### Finding the shear strain between [010] and [100] that gives ZrPtGe2 (Pmn2_1) a chosen mean nearest-neighbour distance

Using VASP with SCAN, we search for the shear strain between [010] and [100] at which ZrPtGe2 (Pmn2_1) reaches a mean nearest-neighbour distance of 2.5377 Å, within 0.0020 Å. Calculations are available only at the following settings: 0, +1.5, +3 and +4.5 %.

Our starting point is 0 %, which gives 2.5625 Å. Since the first run already sat at one end of the range of settings and its value was too high, the remaining candidates all lie on one side of it. Of these, +3 % comes next, and it gives 2.5377 Å. This lies close enough to the target, and we stop here.